We are given 14 point defects in crystals that contain boron and wish to find one whose maximum gap near the Fermi level lies within 0.10 eV of 1.34 eV. The maximum gap near the Fermi level is computed for a single candidate at a time, with GFN1-xTB in tblite.

For each candidate the change in volume per atom has been calculated before, and the values are listed in the table.

| candidate | crystal structure | defect | change in volume (%) |
|---|---|---|---|
| B3As2P | Imm2 | S-doped, cell of 30 atoms | -0.75 |
| B6PN5 | P31m | 16.7% C | -1.99 |
| GaB5As6 | Pmm2 | Zn-doped, cell of 24 atoms | 4.85 |
| B2AsN | P-4m2 | 25% S | -0.27 |
| B2PN | R3m | C-doped, cell of 28 atoms | -5.26 |
| B3PN2 | Cm | Si-doped, cell of 36 atoms | 6.25 |
| GaB4P2N3 | R3m | Pb-doped, cell of 40 atoms | 3.12 |
| BN | Fmm2 | O-doped, cell of 24 atoms | -4.87 |
| BP | wurtzite | Te-doped, cell of 36 atoms | 2.65 |
| B5As2P3 | Imm2 | 16.7% S | 1.29 |
| BAs | wurtzite | Sn-doped, −2% biaxial strain in the (0001) plane, cell of 36 atoms | 0.62 |
| AlB5N6 | Cm | C-doped, cell of 48 atoms | 0.46 |
| B3AsP2 | Imm2 | Te-doped, cell of 30 atoms | 1.73 |
| B6AsP5 | Cm | 6.67% Si | 0.82 |

Earlier results for point defects in crystals that contain boron show that those with a larger change in volume per atom mostly have a smaller maximum gap near the Fermi level. We use this to guide the choice. The first candidate is Sn-doped BAs, whose maximum gap near the Fermi level comes out at 1.81 eV. To bring the value down, we move to B5As2P3 with 16.7% S, whose change in volume per atom of 1.29 % is larger. Its result is 1.28 eV. This is the crystal we were looking for, so the search ends here.